At which biaxial strain in the (110) plane does the in-plane stress of AlP (zinc blende) come to 3.00 GPa, within 0.30 GPa? Calculations with GFN1-xTB in tblite 0.8.0 answer this. Calculations can be run only at the following settings: -2.4, -1.2, +1.2 and +2.4 %.

A first run at −1.2 % gives −1.75 GPa. With the result too low, the choice of the next setting follows from the fact that more stretching needs more tensile stress. Running +1.2 % gives 1.59 GPa. Drawing a straight line through the last two results gives about +2.2 % for the target. The closest setting that can be run is +2.4 %. It gives 3.15 GPa. This meets the tolerance, and no further runs are needed.

All of the runs described above appear in the table below, listed in order of execution.

| strain (%) | in-plane stress (GPa) |
|---|---|
| −1.2 | −1.75 |
| 1.2 | 1.59 |
| 2.4 | 3.15 |